**Tuning the in-plane stress of CdO (zinc blende) by biaxial strain in the (001) plane**

This entry seeks the biaxial strain in the (001) plane at which CdO (zinc blende) has an in-plane stress of 0.19 GPa. A deviation of 0.05 GPa is accepted. The runs use PBEsol in Quantum ESPRESSO 7.5. Each run must use one of the settings -1.5, -0.75, +0.75 and +1.5 %.

Starting at -1.5 % gives a value of -0.62 GPa. It is known that more stretching needs more tensile stress. The value reached so far is too low. The next run therefore uses -0.75 %. Its result is -0.31 GPa. The last two runs define a straight line. It meets the target at about +0.46 %. At +0.75 %, the nearest setting, the value is 0.20 GPa. This lies within the tolerance, and the search ends.

All runs described above appear in the following table. They are given in the order of execution.

| strain (%) | in-plane stress (GPa) |
|---|---|
| -1.5 | -0.62 |
| -0.75 | -0.31 |
| 0.75 | 0.20 |